Among 8 crystals of space group Pm-3m that contain nitrogen, we look for a quasiparticle mass enhancement of 2.165 within 0.040, running PBEsol+DMFT calculations in w2dynamics for one candidate at a time. Before these calculations, r2SCAN relaxes all crystal structures. The DMFT results are for the paramagnetic state at 600 K. Earlier calculations give the maximum instantaneous d-shell moment for each candidate, as the table lists.

\begin{tabular}{lr}
\hline
candidate & max. instantaneous moment of a d shell (μB) \\
\hline
Ti3AlN & 1.61 \\
Ti3AlN4 & 1.43 \\
TiV3N4 & 1.84 \\
TiAl3N4 & 1.45 \\
HfV3N4 & 1.92 \\
TiGa3N4 & 1.39 \\
Co3InN & 1.50 \\
ZrV3N4 & 1.94 \\
\hline
\end{tabular}

The search relies on earlier results for crystals of space group Pm-3m that contain nitrogen, in which a larger maximum instantaneous d-shell moment mostly comes with a larger quasiparticle mass enhancement.

First we calculate Ti3AlN and obtain 1.256.

We are below the target and move to a larger maximum instantaneous d-shell moment: ZrV3N4, at 1.94 μB, yields 2.217.

The linear estimate through the last two points is a maximum instantaneous d-shell moment of 1.92 μB. The nearest candidate still open is HfV3N4, with 1.92 μB. The result is 2.193.

With this result the crystal matches 2.165, and the search stops after three runs.